Biaxial strain in the (0001) plane and the density of states near the Fermi level of Ti3Pb (P6_3/mmc): locating a target value

The task is to find the biaxial strain in the (0001) plane at which Ti3Pb (P6_3/mmc) has a density of states near the Fermi level of 1.159 states/eV per atom. A deviation of 0.009 states/eV per atom is allowed. Each run is a calculation with PBEsol, done in VASP 6.6.1. A calculation is possible at 0, +1.2, +2.4 and +3.6 %, but at no other setting.

The first setting is 0 %. The value there is 1.112 states/eV per atom. The first run used a setting at one end of the range, and its value is too low. Only settings on one side remain. The next run uses +2.4 %. It gives 1.226 states/eV per atom. Draw a straight line through the last two results. It meets the target near +1.0 %. We run at +1.2 %, the closest setting. The result is 1.162 states/eV per atom. The result lies within the tolerance. We are done after three runs.

Here are the runs from this exercise, listed in the order they were made.

```
strain (%)  DOS within 0.2 eV of the Fermi level (states/eV per atom)
0                                                               1.112
2.4                                                             1.226
1.2                                                             1.162
```